Finding the pressure that gives TaB2 (P6/mmm) a chosen mean nearest-neighbour distance

This search looks for the pressure that gives TaB2 (P6/mmm) a mean nearest-neighbour distance of 1.9790 Å. The tolerance is 0.0005 Å. Each run uses SCAN in GPAW 26.7.0. Settings are fixed in advance. They are 0, 2, 4 and 6 GPa, and runs are possible at these only.

At 0 GPa, the first calculation gives 1.9903 Å. So far the result is too high. Since pressure usually brings the atoms closer together, the search moves to 2 GPa. That run gives 1.9867 Å. The last two runs suggest, on a straight line, a setting of about 6.3 GPa. The nearest available one is 6 GPa. At 6 GPa, the value is 1.9793 Å. The target is met. The search ends here, after three runs.